Searching crystals of space group P3m1 for a target Young's modulus

The task is to find, among 11 crystals of space group P3m1, one with a Young's modulus of 44.72 GPa (within 2.00 GPa). Candidates are calculated one by one using PBE+D3(BJ) in CP2K.

We have the formation energy for all candidates from earlier calculations. They are listed here.

```
candidate   formation energy (eV/atom)
Cd2AsCl                        −0.3518
Ge3Pb                           0.2155
GeSeS                          −0.2503
LaAlTe3                        −0.8524
Al2SbAs                        −0.2192
Al2GaSb2As                     −0.1525
ZnHgSe2                        −0.3833
LaInTe3                        −0.8482
AlInSbP                        −0.1908
AlInBi2                         0.1254
In3AsP2                        −0.2059
```

In earlier results for crystals of space group P3m1, the Young's modulus was mostly higher where the formation energy was higher. This helps decide which candidate to try. Candidate one is In3AsP2, which gives 74.89 GPa. That is above the target. A crystal with a lower formation energy should help, so LaInTe3 (−0.8482 eV/atom) is next, giving 29.59 GPa. That is below the target. A crystal with a higher formation energy should help, so ZnHgSe2 (−0.3833 eV/atom) is next, giving 46.00 GPa. That matches 44.72 GPa within the tolerance, so this is our crystal.